# Setting the pressure for a given mean nearest-neighbour distance of PtSn3Se2S6 (Cm)

It is to be determined at which pressure a mean nearest-neighbour distance of 2.508 Å ± 0.001 Å is obtained for PtSn3Se2S6 (Cm). PET-MAD-S 1.6+D3(BJ) calculations are run in UPET for this. The runs are restricted to 0, 1, 2 and 3 GPa.

First, 3 GPa is tried. This gives 2.503 Å. Because pressure usually brings the atoms closer together, a value that is too low indicates on which side the next setting should lie. The setting 2 GPa was taken and yielded 2.508 Å. The result lies close enough to the target, and no further runs are needed. In total, two runs were made.